Consider K6Si2O7 (P2_1/c). Calculations with PBE in VASP are used to find the pressure at which its lattice parameter c equals 10.421 Å, to within 0.050 Å. Only the settings 0, 4, 8 and 16 GPa are open to calculation, so the search proceeds over this list alone.

The first run, at 16 GPa, gives 10.103 Å.

At this stage the value is too low. It is known that pressure usually shortens the lattice parameters, and so the setting 4 GPa should bring the value closer to the target. The run gives 10.687 Å.

Drawing a straight line through the last two results, we expect the target near 9.5 GPa. We therefore run at 8 GPa, the closest setting available, and obtain 10.437 Å.

This is within the tolerance of the target, so the search ends here.